The question is at which biaxial strain in the (100) plane the minimum direct gap of LiPSe2 (Cc) reaches 1.032 eV, within 0.010 eV. Calculations with PBE in GPAW provide the answer. Calculations are available only at 0, +0.8, +1.6 and +2.4 %, so the search is confined to these settings.

The first calculation, at 0 %, gives 0.929 eV. With the first run placed at one end of the range of settings and its result too low, the remaining candidates all lay on one side, and the following run, at +0.8 %, gave 1.004 eV. Since the change was in the right direction but too small, a run at +1.6 % follows, which gives 1.071 eV. The search ended without a suitable setting. The target of 1.032 eV lies between the results for the neighbouring settings +0.8 % and +1.6 %, but neither comes within the tolerance. The closer of the two is +0.8 %, with 1.004 eV, and a straight line between the two results reaches the target at about +1.13 %.

The runs described above are listed in the following table in the order in which they were carried out.

```
strain (%),minimum direct gap (eV)
0,0.929
0.8,1.004
1.6,1.071
```